The question is which of 12 crystals that contain sulfur has a band gap of 0.501 eV, within 0.070 eV. I calculated the band gap with revPBE+D3 in GPAW 26.7.0, one candidate at a time.

The table below lists the mean nearest-neighbour distance of each candidate, as known from earlier calculations.

| candidate | structure | mean nearest-neighbour distance (Å) |
|---|---|---|
| AgBiS2 | R-3m | 2.8034 |
| In2S3 | R-3c | 2.5587 |
| GaSBr | Pmmn | 2.4758 |
| AgAsS2 | R-3m | 2.6304 |
| ZnS | wurtzite | 2.3203 |
| Cd4SeS3 | P3m1 | 2.5384 |
| Hg2TeS | P3m1 | 2.6186 |
| Zn4SeS3 | P3m1 | 2.3346 |
| Ga2SeS | P6_3mc | 2.4235 |
| Hg4SeS3 | P3m1 | 2.5598 |
| Cd2TeS | P3m1 | 2.5985 |
| Zn2SeS | P3m1 | 2.3500 |

Among crystals that contain sulfur, the earlier data show mean nearest-neighbour distance and band gap mostly moving in opposite directions: a larger mean nearest-neighbour distance usually means a smaller band gap. The choice of candidates follows that.

Starting with GaSBr, the calculated band gap is 1.480 eV. That's too high, so next is a crystal with a larger mean nearest-neighbour distance: AgAsS2, at 2.6304 Å. It gives 0.265 eV. From the last two results, a linear estimate gives a mean nearest-neighbour distance of about 2.6004 Å. Of the remaining crystals, Cd2TeS is nearest with 2.5985 Å. Its result is 0.206 eV. Cd2TeS went in the opposite direction to what the mean nearest-neighbour distance suggested, so the mean nearest-neighbour distance is only a rough guide. Since the result is below the target, I picked a crystal with a smaller mean nearest-neighbour distance, Cd4SeS3 with 2.5384 Å, and got 0.996 eV. Drawing a straight line through the previous two points, the target should be near a mean nearest-neighbour distance of 2.5761 Å. The nearest remaining candidate is Hg4SeS3, at 2.5598 Å, which gives 0.000 eV. Too low. Moving to a smaller mean nearest-neighbour distance, the next candidate is In2S3 (2.5587 Å), which gives 0.497 eV. This crystal fits 0.501 eV, which means the search is over after six runs.